Among 13 crystals of space group Cm, which one has a density of 6.249 g/cm³, within 0.200 g/cm³? We calculate the density one candidate at a time with PBE in Quantum ESPRESSO 7.5. Each candidate's mean atomic mass is already available, as listed here:

\begin{tabular}{lr}
\hline
candidate & mean atomic mass (u) \\
\hline
YGaN2 & 46.66 \\
TiTaSiGe & 82.38 \\
Y2SiGeO7 & 35.50 \\
ZrTa2CN2 & 82.19 \\
MgGe2PbN4 & 54.10 \\
MgZnO2 & 30.42 \\
MnFeAs2O6 & 35.66 \\
SrHfSb6 & 124.58 \\
ScGaO3 & 32.54 \\
GeC & 42.32 \\
GeSnTeSe & 99.48 \\
GaIn5As5P & 87.45 \\
TiSiN2O & 23.99 \\
\hline
\end{tabular}

Among earlier results for crystals of space group Cm, those with a higher mean atomic mass mostly have a higher density, so that is what guides the choice here.

Our first pick is GeC. It comes out at 5.627 g/cm³. We're below the target, so we pick MgGe2PbN4, whose mean atomic mass of 54.10 u is higher. That gives 6.247 g/cm³. That matches the target of 6.249 g/cm³, so this is the crystal the search was after.